Here we ask which of 12 crystals of space group I-4m2 comes within 3.0 GPa of a shear modulus of 77.3 GPa. Calculations with MACE-MPA-0+D3(BJ) in MACE 0.3.16 are run for one candidate after another.

For each candidate, the volume per atom is already known from earlier calculations. The values are collected in the following table.

\begin{tabular}{lr}
\hline
candidate & volume per atom (Å³) \\
\hline
Y2AsPO8 & 12.82 \\
YNbSi2O8 & 11.35 \\
LuTaO4 & 14.26 \\
LaNbSi2O8 & 12.03 \\
ZrHfGe2O8 & 11.87 \\
In5AsP4 & 26.46 \\
AlGa4Sb5 & 28.74 \\
CdHg4S5 & 25.94 \\
ZrHfTiSiO8 & 11.73 \\
LaTaSi2O8 & 11.91 \\
ZnHg4Te5 & 33.91 \\
TaNbB2O8 & 8.99 \\
\hline
\end{tabular}

Among crystals of space group I-4m2, a larger volume per atom usually goes with a lower shear modulus, according to earlier results. This helps us decide which candidate to try next. The first candidate is ZrHfTiSiO8, and its shear modulus comes out at 71.8 GPa. Too low. The next candidate should have a smaller volume per atom, so we pick YNbSi2O8, with 11.35 Å³, and get 78.8 GPa. That makes this crystal the one we wanted, and the search is done.